Which of 13 crystals that contain antimony has a density of 6.10 g/cm³, within 0.10 g/cm³? The density is calculated with PET-MAD-S 1.6 in UPET, one candidate at a time. The mean atomic mass of each candidate is already known and is listed in the table below.

```
candidate      structure  mean atomic mass (u)
GaIn3Sb2P2          Cmm2                    90
AlIn3Sb2P2          Amm2                    85
PdPtBiSb            P3m1                   158
Al4BiSb3            Pmm2                    85
Ga6Sb3As2P            Pm                    80
Pd4Sb4TeSe3           R3                   106
In7Sb6As             R3m                   115
In4Sb2PN             R3m                    93
Al2GaInSbAsP2         Pm                    62
In4Sb3N            P-4m2                   105
In3SbP2             C222                    88
B8Sb3As2P3          P3m1                    43
K2TaSbO6          P4/mmm                    48
```

Earlier data on crystals that contain antimony show a tendency that helps here. Those with a higher mean atomic mass mostly also have a higher density, and the next candidate is chosen accordingly.

1. The search starts with Al4BiSb3, which gives 4.69 g/cm³.
2. Since the result lies below the target, we turn to a crystal with a higher mean atomic mass. This is Pd4Sb4TeSe3, at 106 u, and it gives 7.88 g/cm³.
3. The last two points, on a straight line, reach the target at a mean atomic mass near 94 u. The nearest candidate still untried is In4Sb2PN (93 u), which gives 5.72 g/cm³.
4. The value is too low. A higher mean atomic mass should help, so In4Sb3N (105 u) is next. Its result is 6.03 g/cm³.

The search ends with this crystal, after four runs.